**Screening crystals of space group Pnma for a wanted band gap on the k-point mesh**

Search over 13 crystals of space group Pnma for a band gap on the k-point mesh of 2.78 eV within 0.10 eV. Method: PBE+U in VASP, one candidate per run. Gaps under 0.1 eV are given as zero.

From earlier calculations, the candidates have the following volumes per atom.

| candidate | volume per atom (Å³) |
|---|---|
| VCoGeO4 | 11.84 |
| MnFeAuO4 | 12.02 |
| GdGaPd2 | 18.97 |
| Gd2ErNi | 26.54 |
| LiCrSiO4 | 10.01 |
| Cs2Co2O3 | 23.12 |
| MgFeGeO4 | 11.68 |
| NbVO5 | 17.34 |
| Cr2BeO4 | 9.53 |
| Ba2CrO4 | 17.54 |
| MnTlGeO4 | 14.49 |
| GdMgAl2 | 22.01 |
| Gd2RhAs3 | 22.54 |

Earlier results for crystals of space group Pnma show that those with a larger volume per atom mostly have a smaller band gap on the k-point mesh. This guides the choice.

The first candidate is NbVO5, with a band gap on the k-point mesh of 1.92 eV.

The result is too low. MnFeAuO4, with the smaller volume per atom of 12.02 Å³, follows and gives 0.00 eV.

Against the rule of thumb, MnFeAuO4 lands further from the target. Volume per atom alone does not decide, and the search goes on. With the value below the target, we turned to Cr2BeO4, whose volume per atom is smaller at 9.53 Å³, giving 2.79 eV.

So this crystal is the one sought.